Calculations with r2SCAN in the unnamed plane-wave code were used to find the biaxial strain in the (001) plane at which the density of ScRu (CsCl type) came to 7.53 g/cm³, to within 0.01 g/cm³. Runs were available for -1, -0.5, 0, +0.5 and +1 %, and only for these.

The run at 0 % came first and yielded 7.45 g/cm³.
-1 % was run next and gave 7.54 g/cm³. It lay on the side indicated by physics, since stretching a crystal usually lowers its density and the value so far had been too low.
Since this met the target within the tolerance, the search was complete after two runs.
An interpolation between the runs placed exactly 7.53 g/cm³ near -0.889 %.